Target Fermi velocity of IrRe3 (I4/mmm) reached through the biaxial strain in the (001) plane

The aim is a Fermi velocity of 5.778 ×10⁵ m/s for IrRe3 (I4/mmm), within 0.030 ×10⁵ m/s. The biaxial strain in the (001) plane required is searched for with r2SCAN in VASP. Calculations are available for -2, -1, 0, +1 and +2 % only.

The search is started at 0 %, which gives 5.941 ×10⁵ m/s. This is too high, and the direction of the required change is not known from one run, so a second run is made at +1 %. It gives 5.794 ×10⁵ m/s. The target of 5.778 ×10⁵ m/s is met within the tolerance, and the search is stopped.